The task is to find the biaxial strain in the (001) plane at which the mean nearest-neighbour distance of InCuSe2 (I-42d) reaches 2.464 Å, within 0.001 Å. We answer this with PET-OMat-S+D3(BJ) calculations in UPET 0.3.1. The settings we are able to run are -1.5, -0.75, 0, +0.75 and +1.5 %, and no others.

Our starting point is 0 %, with a result of 2.460 Å. A value that is too low has to be corrected, and because stretching a crystal usually moves its atoms apart, the correction means going to +1.5 %. That run gives 2.468 Å. A straight line through the last two runs reaches the target at about +0.75 %. The nearest setting available is +0.75 %, which gives 2.464 Å. This is within the tolerance of the target, so the search stops here.